## Matching a target mean nearest-neighbour distance within crystals that contain silicon

Goal: among 12 crystals that contain silicon, one with a mean nearest-neighbour distance of 2.480 Å, within 0.030 Å. Candidates run one by one with PBE in GPAW 26.7.0. Each candidate with its known mean atomic mass:

| candidate | structure | mean atomic mass (u) |
|---|---|---|
| Si2GeSnC2 | I-4m2 | 45 |
| MgCo6Si3Ge3 | P-6m2 | 52 |
| TiTaSi | P3_212 | 86 |
| Si2GeSnP4 | I-4 | 46 |
| CoPtSi2 | Pmn2_1 | 78 |
| TaWSi2Ge2 | C2/m | 94 |
| Si5C3 | P3m1 | 22 |
| Ru2MoSi4Ge2 | Cm | 62 |
| CoNiMo2Si8 | P2/m | 45 |
| GeSiO3 | cubic perovskite | 30 |
| Mg4SiSnO8 | P2/m | 27 |
| Ta3Si5 | Pmmm | 85 |

In earlier results for crystals that contain silicon, the mean nearest-neighbour distance is mostly larger when the mean atomic mass is higher. This is used to pick candidates. The first candidate, MgCo6Si3Ge3, gives 2.385 Å. That is too low, so the next candidate has a higher mean atomic mass: Ru2MoSi4Ge2, with 62 u. It gives 2.493 Å. This crystal lies within tolerance of the target, and the search is complete.